**Screening crystals of space group P-3m1 for a target volume per atom**

The search covers 13 crystals of space group P-3m1. The target is a volume per atom of 20.54 Å³ with a tolerance of 0.80 Å³, and each candidate is calculated singly with PBE in the unnamed plane-wave code.

The following table gives the known mean atomic mass of each candidate.

<table>
<tr><th>candidate</th><th>mean atomic mass (u)</th></tr>
<tr><td>LaAl2Sb2</td><td>87</td></tr>
<tr><td>Zn2Si3N3</td><td>32</td></tr>
<tr><td>Sc3NbO2</td><td>43</td></tr>
<tr><td>V2GeO2</td><td>41</td></tr>
<tr><td>NaZrO2</td><td>37</td></tr>
<tr><td>ZnCd2Se2S</td><td>80</td></tr>
<tr><td>Ge2Sb2Te5</td><td>114</td></tr>
<tr><td>B2O</td><td>13</td></tr>
<tr><td>Ti2H3</td><td>20</td></tr>
<tr><td>B5As2</td><td>29</td></tr>
<tr><td>Ti2Te2S</td><td>77</td></tr>
<tr><td>Al5GaN6</td><td>24</td></tr>
<tr><td>Cd2HgTe3</td><td>135</td></tr>
</table>

The choice among candidates rests on a trend seen earlier for crystals of space group P-3m1. There, a larger volume per atom mostly accompanies a higher mean atomic mass.

First, Ti2H3 is examined. Its volume per atom is 8.05 Å³. This result is too low. A crystal with a higher mean atomic mass is taken next. This is Ti2Te2S, with a mean atomic mass of 77 u, and it gives 23.16 Å³. The target lies below this value. The next crystal should have a lower mean atomic mass, and Sc3NbO2, at 43 u, is chosen. Its result is 14.47 Å³. The search ends without a match. The results so far and the rule that guided the search put the mean atomic mass of the wanted crystal between 43 u and 77 u. None of the untried candidates falls in that range. The closest result was that of Ti2Te2S, at 23.16 Å³.